The task is to find, among 11 crystals that contain germanium, one with a minimum direct gap of 1.996 eV within 0.090 eV. Candidates are calculated one by one with r2SCAN in GPAW.

The volume per atom of each candidate is known from earlier calculations and is listed below.

```
candidate         structure  volume per atom (Å³)
NaAgGeS3               P2_1                 23.80
CsGeCl3    cubic perovskite                 28.96
GeO2                 rutile                  9.34
Ru4Si3Ge                 R3                 13.41
MgGeO3                  R32                  9.63
TiGeO3                 Amm2                 12.18
CsGeCl3                 R3m                 31.65
Zr3Ge3N8                 C2                 12.72
GeSe2                P3_121                 27.32
Si2GeSn                 R3m                 24.28
CsGeI2Br               Pmmm                 39.39
```

For crystals that contain germanium, earlier results link a larger volume per atom to a smaller minimum direct gap in most cases. The choice of the next candidate follows this trend.

Starting with NaAgGeS3, the result is 1.890 eV. Too low, so the search moves to a smaller volume per atom. The choice is Ru4Si3Ge, with 13.41 Å³, which gives 0.355 eV. The result for Ru4Si3Ge moved away from the target, against the rule of thumb, so the volume per atom is not all that counts. Since the value lies below the target, GeO2 is chosen next for its smaller volume per atom of 9.34 Å³. It yields 2.323 eV. A straight line through the two latest results gives about 10.02 Å³ for the volume per atom. The nearest candidate left, MgGeO3 at 9.63 Å³, gives 3.864 eV. The rule of thumb fails for MgGeO3, whose result moved away from the target. The volume per atom does not settle the matter alone. Since the value lies above the target, Zr3Ge3N8 is chosen next for its larger volume per atom of 12.72 Å³. It yields 2.017 eV. This is the crystal that was looked for, and the search stops here.